Finding the biaxial strain in the (001) plane that gives AlIn5P6 (Pm) a chosen minimum direct gap

We want to find the biaxial strain in the (001) plane at which AlIn5P6 (Pm) has a minimum direct gap of 1.492 eV, within 0.009 eV. To find it, we use calculations with HSE06@PBE, carried out in GPAW 26.7.0. These calculations start from structures that had been relaxed with PBE, not with the method used for the values themselves. Calculations are available only at the following settings: -2, -1, 0, +1 and +2 %.

Our starting point is 0 %, which gives 1.443 eV.

The value is too low. Since one run cannot tell us in which direction to move, we try a second setting, -1 %, and obtain 1.490 eV.

This is within the tolerance of the target, so the search ends here.